We search 15 crystals that contain gallium for one whose volume per atom equals 30.25 Å³ within 0.70 Å³. Each candidate requires a calculation with rev-vdW-DF2, carried out in VASP.

For all candidates, the mean atomic mass is known in advance:

<table>
<tr><th>candidate</th><th>structure</th><th>mean atomic mass (u)</th></tr>
<tr><td>Ga2PI</td><td>R3m</td><td>74.33</td></tr>
<tr><td>Ga3B2SbN6</td><td>P3m1</td><td>36.38</td></tr>
<tr><td>GaInTeSe2</td><td>Cm</td><td>94.02</td></tr>
<tr><td>GaB4As2N3</td><td>Cm</td><td>30.48</td></tr>
<tr><td>Ga2InB3Sb6</td><td>P3m1</td><td>84.77</td></tr>
<tr><td>Sc2GaBN4</td><td>Pmm2</td><td>28.31</td></tr>
<tr><td>GaGeBiS4</td><td>R3m</td><td>68.51</td></tr>
<tr><td>Sc2ZnGa</td><td>P4/mmm</td><td>56.25</td></tr>
<tr><td>Ga2Te2Se</td><td>R-3m</td><td>94.72</td></tr>
<tr><td>Ga2CuSiO6</td><td>P-6m2</td><td>32.71</td></tr>
<tr><td>ZnGaAgPt</td><td>F-43m</td><td>109.51</td></tr>
<tr><td>GaIn2SeS3</td><td>P3m1</td><td>67.79</td></tr>
<tr><td>Ga2PCl</td><td>P3m1</td><td>51.47</td></tr>
<tr><td>Ga2Ge2Se2S3</td><td>P3m1</td><td>59.87</td></tr>
<tr><td>GaInTe2</td><td>Cm</td><td>109.94</td></tr>
</table>

In earlier results for crystals that contain gallium, the mean atomic mass and the volume per atom mostly rise together: a higher mean atomic mass goes with a larger volume per atom. This is used to select the next candidate.

The calculation for ZnGaAgPt, the first candidate, yields 15.60 Å³.

The result falls short of the target. The next candidate therefore has a higher mean atomic mass: GaInTe2 (109.94 u), which gives 30.15 Å³.

The result falls within the tolerance, and the search among the crystals stops here after two runs.